**Target refractive index among crystals of space group P-62m**

Target: a refractive index of 1.972, within 0.010, among 9 crystals of space group P-62m. Each candidate is calculated in turn with PBEsol in VASP 6.6.1. Each candidate's minimum direct gap, as obtained in earlier calculations, is given in the table.

| candidate | minimum direct gap (eV) |
|---|---|
| LiO | 2.835 |
| KS | 1.810 |
| CsO | 1.990 |
| Ca2H3NO6 | 3.312 |
| NaO | 2.273 |
| NaS | 1.720 |
| SrF2 | 6.772 |
| Ba2H3NO6 | 2.558 |
| Mg4AsCl5 | 2.482 |

For crystals of space group P-62m, earlier results show that a larger minimum direct gap mostly goes with a lower refractive index, and the choice of candidates follows this. We start with LiO, which gives 1.708. The value is below the target. A candidate with a smaller minimum direct gap, NaS at 1.720 eV, gives 1.966. The result meets the target of 1.972 within tolerance, and the search ends with this crystal after two runs.